## CuBr (zinc blende): choice of pressure for a target density

PBEsol calculations in VASP are used to find the pressure that gives CuBr (zinc blende) a density of 5.548 g/cm³. A result within 0.009 g/cm³ counts as a match. Runs are available only at 0, 0.5, 1, 1.5 and 2 GPa.

The first calculation is done at 2 GPa. It gives 5.643 g/cm³. A value that is too high calls for a change of setting. It is known that pressure raises the density. This points to 1 GPa. With 1 GPa, the value is 5.552 g/cm³. 1 GPa gives 5.552 g/cm³, which matches 5.548 g/cm³ within the tolerance. The search used two runs.